This search looked for the biaxial strain in the (100) plane that brought the strain normal to the plane of Pb4TeSe2S (Cm) to -1.62 %, within 0.20 %, using PBEsol calculations in VASP 6.6.1. The settings open to the runs were limited to -1.5, -0.75, +0.75 and +1.5 %.

The first calculation was done at -0.75 % and gave 0.83 %. The value so far was too high. Since a crystal that is stretched in a plane usually gets thinner across it, the next run used +0.75 %, which gave -0.83 %. The straight line through the two latest points met the target at about +1.46 %. At +1.5 %, the nearest available setting, the result was -1.66 %. Since this lay within the tolerance, the search was complete.

The table below gives the full list of runs described above, ordered as they were made.

\begin{tabular}{lr}
\hline
strain (\%) & normal strain (\%) \\
\hline
-0.75 & 0.83 \\
0.75 & -0.83 \\
1.5 & -1.66 \\
\hline
\end{tabular}